### Search among point defects in crystals that contain arsenic for a target change in volume per atom

Runs with PBEsol in VASP are used to find a crystal with a change in volume per atom of 1.00 %, within 0.10 %. There are 12 point defects in crystals that contain arsenic to choose from, and they are calculated one at a time. Previous calculations provide the distance to the site's neighbours of all candidates. The table below lists them.

```
candidate     crystal structure                      defect  mean distance to neighbours (Å)
Al5As4P                     R3m  Cd-doped, cell of 30 atoms                           2.5889
Ru4AsP                     P4mm  Ge-doped, cell of 24 atoms                           2.5786
GaIn5As6                  P-4m2  Sn-doped, cell of 48 atoms                           2.6766
AlB2Sb2As                  P3m1  Se-doped, cell of 24 atoms                           2.2394
AlInSbAs                   Pmm2  Zn-doped, cell of 32 atoms                           2.5437
Al8BiAs7                   Pmm2  Si-doped, cell of 32 atoms                           2.4543
AlGaIn4As2P4               C222   S-doped, cell of 24 atoms                           2.6209
Li4Zn4As3P                P-43m  In-doped, cell of 24 atoms                           2.6609
MgGeAs2                   I-42d  Be-doped, cell of 40 atoms                           2.3223
Al2Ga2SbAs3                Pmm2  Se-doped, cell of 32 atoms                           2.5689
Al3Ga4As7                   R3m  Sn-doped, cell of 42 atoms                           2.5679
Al4In4Sb3As5                 Cm                    12.5% Si                           2.4933
```

The choice of candidates is guided by earlier results. For point defects in crystals that contain arsenic, those with a larger distance to the site's neighbours mostly have a larger change in volume per atom.

The first run is for Be-doped MgGeAs2. It gives -2.08 %. The result is too low. So the search turns to a larger distance to the site's neighbours. The choice is Sn-doped Al3Ga4As7, at 2.5679 Å. Its result is 1.16 %. A straight line through the last two results puts the target at a distance to the site's neighbours of about 2.5558 Å. Among the remaining candidates, Zn-doped AlInSbAs comes nearest, at 2.5437 Å. It gives -0.39 %. This search found no crystal that meets the target of 1.00 %. After three runs, the expected distance to the site's neighbours lies between 2.5437 Å and 2.5679 Å. None of the candidates not yet tried has a value there. The closest result came from Sn-doped Al3Ga4As7, at 1.16 %.